We want the biaxial strain in the (001) plane at which KLaTi2O6 (P4/mmm) has a volume per atom of 11.51 Å³, to within 0.03 Å³. To find it we run LDA in VASP 6.6.1 at several settings. Calculations can be done at -2, -1, 0, +1 and +2 %, and at no other setting.

A first calculation at -2 % yields 11.20 Å³. The value so far is too low. Since stretching a crystal usually gives it more volume, the next setting to try is 0 %, which gives 11.49 Å³. That meets the target of 11.51 Å³ within the tolerance, so no further runs are needed.